Choice of a crystal with a prescribed band gap from crystals that contain aluminium

Among 9 crystals that contain aluminium, one with a band gap of 4.76 eV, within 0.20 eV, was sought by calculating candidates in sequence with ABINIT and PW91. The structures used here had previously been relaxed with PBE.

Below, each candidate is listed with its mean atomic mass, which is already known.

\begin{tabular}{lrr}
\hline
candidate & structure & mean atomic mass (u) \\
\hline
Al3GaSbAs2P & Amm2 & 56.66 \\
GaAlN2 & P3m1 & 31.18 \\
Al13Os4 & C2/m & 65.39 \\
Ti2Al3C4 & P6\_3/mmc & 24.97 \\
GaAl3N4 & P-43m & 25.84 \\
Sc2AlGaIn2N6 & Pm & 41.69 \\
Al3GaAs3P & Amm2 & 50.80 \\
ScAlO3 & R3c & 23.99 \\
Al2O3 & R3m & 20.39 \\
\hline
\end{tabular}

Earlier results show a tendency among crystals that contain aluminium: a higher mean atomic mass mostly goes with a smaller band gap. This served as a guide for the choice.

I began with Al13Os4, which gave 0.00 eV. To bring the value up, I chose ScAlO3, whose mean atomic mass is lower at 23.99 u. Its result was 4.71 eV. That places the crystal within the tolerance, and the search among the candidates ended there.